I ask at which biaxial strain in the (010) plane the strain normal to the plane of NbZn2BiN4 (Pm) reaches 0.93 %, within 0.09 %, and answer it with PET-OMAD-S calculations in UPET 0.3.1. The available settings are limited to -1.5, -0.75, +0.75 and +1.5 %. No other settings can be run.

A first calculation at +1.5 % yields -0.87 %. I next try +0.75 %, because the current value is too low and a crystal that is stretched in a plane usually gets thinner across it. The run gives -0.46 %. A straight line through the last two runs reaches the target at about -1.79 %. The nearest setting available is -1.5 %, which gives 0.88 %. With this value inside the tolerance, the search is complete after three runs.